Which of 16 crystals that contain silver has a band gap of 1.957 eV, to within 0.080 eV? The band gap is calculated with rSCAN in GPAW 26.7.0, one candidate at a time. The structures used here were relaxed in advance at the PBEsol level.

Known in advance for every candidate is its mean atomic mass, given here.

| candidate | structure | mean atomic mass (u) |
|---|---|---|
| NaAgF2 | R-3m | 42.21 |
| K5AgSe3 | P-62m | 60.03 |
| AlAg | P4/nmm | 67.43 |
| AgAuPdSn | Pmn2_1 | 132.49 |
| Cs2AgBiI4Br2 | I4/mmm | 125.01 |
| CuAgB2H8 | P3m1 | 16.76 |
| LuZnAgP2 | P3m1 | 82.03 |
| NiAg3 | Cu3Au type | 95.58 |
| AgPbB | P6_3/mmc | 108.63 |
| Rb2InAgCl6 | Fm-3m | 60.63 |
| AgHF2 | R-3m | 36.72 |
| AgRh3 | Cu3Au type | 104.15 |
| InAgSe2 | I-42d | 95.16 |
| Cs2AgBiBr6 | Fm-3m | 106.21 |
| AlGaAg2Te4 | I-4 | 102.86 |
| Ag3Au | Cu3Au type | 130.15 |

Among crystals that contain silver, a higher mean atomic mass has mostly gone with a smaller band gap in earlier results. The search uses this as a guide, within crystals that contain silver.

1. The search starts with LuZnAgP2, whose band gap comes out at 0.650 eV.
2. Below the target, so the search moves to a lower mean atomic mass. AgHF2, with 36.72 u, gives 1.910 eV.

Having found the crystal that meets the target, the search stops after two runs.